We look for a crystal among 15 crystals of the CsCl type whose elastic constant C44 is 36.85 GPa, to within 5.00 GPa. Each candidate is calculated in turn, using PBEsol in Quantum ESPRESSO. For each candidate, the volume per atom is already available from earlier calculations. These values are collected in the following table.

```
candidate	volume per atom (Å³)
MnRh	13.35
CoCu	10.84
MgTl	23.75
YAu	22.32
MnSi	10.59
AlOs	13.40
ZrZn	17.77
CaPd	20.78
ZrOs	17.12
TiTc	14.42
VRe	13.56
HfOs	16.76
TiOs	14.34
LiSc	20.56
CuPd	12.98
```

The choice of candidates follows a trend seen in earlier results for crystals of the CsCl type. In these, a larger volume per atom usually comes with a lower elastic constant C44.

First, MnSi is calculated. The result is 139.65 GPa. The target is lower than this result. A candidate with a larger volume per atom is therefore chosen. ZrZn, at 17.77 Å³, gives 77.98 GPa. The target is estimated at a volume per atom of about 22.56 Å³ by a straight line through the last two points, and YAu, with 22.32 Å³, is the closest remaining choice. It gives 37.59 GPa. This crystal meets the requirement. The search ends after three runs.